Using UPET 0.3.1 with PET-OMAD-S, the workflow calculates the change in volume per atom of 13 silver-doped crystals one by one until it finds a value of −0.87 %, within 0.10 %. As a starting point, the workflow draws on earlier calculations of the distance to the site's neighbours, listed here for every candidate.

| candidate | crystal structure | defect | mean distance to neighbours (Å) |
|---|---|---|---|
| CuSbS2 | Pnma | Ag-doped, cell of 32 atoms | 2.529 |
| Al4CuPt3 | R3 | Ag-doped, cell of 32 atoms | 2.658 |
| MgHgS2 | Cm | Ag-doped, cell of 32 atoms | 2.486 |
| ZnCdSeS | Pmm2 | Ag-doped, cell of 32 atoms | 2.531 |
| KBi2 | cubic Laves | Ag-doped, cell of 24 atoms | 3.132 |
| PtMo3 | Pm-3n | Ag-doped, cell of 32 atoms | 2.787 |
| Nb3Pb | Pm-3n | Ag-doped, cell of 32 atoms | 2.911 |
| ZnHgTeS | P3m1 | Ag-doped, cell of 32 atoms | 2.503 |
| CdPbSe2 | R-3m | Ag-doped, cell of 28 atoms | 2.899 |
| La4Pb3 | I-43d | Ag-doped, cell of 28 atoms | 3.311 |
| Mg2Si | antifluorite | Ag-doped, cell of 48 atoms | 2.747 |
| BaLaCuBO5 | P4bm | Ag-doped, cell of 36 atoms | 2.103 |
| Li2ZnPd4Sn | R-3m | Ag-doped, cell of 32 atoms | 2.717 |

Since, among silver-doped crystals, the change in volume per atom has mostly been smaller where the distance to the site's neighbours is larger, the workflow takes this into account when choosing the next candidate. The first candidate is Ag-doped Mg2Si, whose change in volume per atom comes out as −0.47 %. Since the result lies above the target, a crystal with a larger distance to the site's neighbours is taken next: Ag-doped PtMo3, at 2.787 Å, which gives 0.20 %. The result for Ag-doped PtMo3 moved away from the target, against the rule of thumb, which shows that distance to the site's neighbours is not all that matters. The search continues. With the last result too high, Ag-doped KBi2 is chosen next for its larger distance to the site's neighbours of 3.132 Å. Its calculation gives −2.87 %. A linear estimate based on the last two results points to a distance to the site's neighbours of about 2.907 Å, so Ag-doped Nb3Pb, whose distance to the site's neighbours of 2.911 Å is nearest among those left, is calculated next. It gives −0.84 %. This crystal satisfies the target within the tolerance, which ends the search after four runs.